Finding the share of Si replaced by Ge that gives HfSiS (P4/nmm) a chosen density

We want to know at which share of Si replaced by Ge the density of HfSiS (P4/nmm) comes to 9.33 g/cm³, allowing a deviation of 0.06 g/cm³. Calculations with PBEsol in VASP give the answer. The set of allowed settings is limited to 0, 25, 50, 75 and 100 %.

The first run, at 50 %, gives 8.76 g/cm³. The value is below the target. With only one run, the direction is not yet known, so we try 25 % next, which gives 8.47 g/cm³. A straight line through the last two runs reaches the target at about 99 %. The nearest available setting is 100 %, which gives 9.30 g/cm³. That is close enough to 9.33 g/cm³, and no further runs are needed.